Task for W3Mo2N5 (Cm): tune the biaxial strain in the (100) plane until the volume per atom hits 10.069 Å³, within 0.010 Å³. All runs use r2SCAN in the unnamed code. The setup allows runs at -1, -0.5, 0, +0.5 and +1 % and at no other settings.

At −1 % the calculation returns 10.049 Å³. So far the value is too low, and stretching a crystal usually gives it more volume. This points to −0.5 % as the next setting. It gives 10.104 Å³. Neither −1 % nor −0.5 % gives a result within the tolerance of the target value, although 10.069 Å³ lies between them and the two settings are neighbours. −1 % is closer, at 10.049 Å³. Drawing a straight line between the two results, the target falls at about −0.82 %.